We search 10 crystals of space group P4/mmm that contain sulfur for a crystal with a formation energy of -1.07 eV/atom, accepting deviations up to 0.05 eV/atom. Each candidate is calculated separately with MACE-MPA-0 in MACE 0.3.16. For each candidate, the volume per atom is already known from previous calculations, as the table shows.

```
candidate,volume per atom (Å³)
SrTi2SnS6,21.469
NaBiS2,23.432
CaRhSO2,15.721
K3Ta2NbS9,23.221
YPbPS,24.814
Y2NiSiS6,18.977
SmTiSO2,14.842
CaSnSO2,17.094
CdPb3Te2S2,30.245
SnPbSeS,27.677
```

For crystals of space group P4/mmm that contain sulfur, earlier results indicate that a larger volume per atom mostly comes with a higher formation energy, so the next candidate is picked accordingly.

1. The first candidate is SnPbSeS, for which the formation energy comes out as -0.48 eV/atom.
2. Because the last result is too high, we move to K3Ta2NbS9, whose volume per atom of 23.221 Å³ is smaller. The calculation yields -0.96 eV/atom.
3. By a straight line through the last two results, the target lies near a volume per atom of 22.200 Å³. SrTi2SnS6 comes closest among the rest (21.469 Å³) and gives -1.09 eV/atom.

Since the value falls inside the tolerance, the search ends here with this crystal as the one sought.